For BaNiS2 (P4/nmm), we look for the strain along [001] under uniaxial stress giving a mean nearest-neighbour distance of 2.538 Å, accepting results within 0.001 Å. The calculations use PBE in GPAW 26.7.0. No intermediate settings are available, as runs are limited to -1, 0, +1 and +2 %.

A first calculation at -1 % returns 2.521 Å. At this point the result is too low. It is known that stretching a crystal usually moves its atoms apart, so the search moves to 0 %, obtaining 2.527 Å. A linear estimate from the last two results puts the target at roughly +1.8 %, so the next run is at +2 %. It gives 2.538 Å. The result is close enough to 2.538 Å, and the search stops here after three runs.

All runs from this workflow are summarised in the following table, in order of execution.

```
strain (%)  mean nearest-neighbour distance (Å)
-1                                        2.521
0                                         2.527
2                                         2.538
```